Which value of the pressure brings SrHf2SnO6 (P4/mmm) to the wanted density

The question was what pressure brings the density of SrHf2SnO6 (P4/mmm) to 8.041 g/cm³, give or take 0.010 g/cm³. I searched for the answer with PBEsol in GPAW. Any run I do has to be at one of 0, 2, 4 and 6 GPa, as no other settings are possible.

Starting at 0 GPa, I got a value of 7.865 g/cm³. The value so far was too low. Since pressure raises the density, I knew which side to go to, and the next run at 2 GPa gave 7.952 g/cm³. From a linear estimate based on the last two results, the target should lie near 4.0 GPa. I ran the closest available setting, 4 GPa, and got 8.036 g/cm³. This is close enough to 8.041 g/cm³, and the search ended with that run.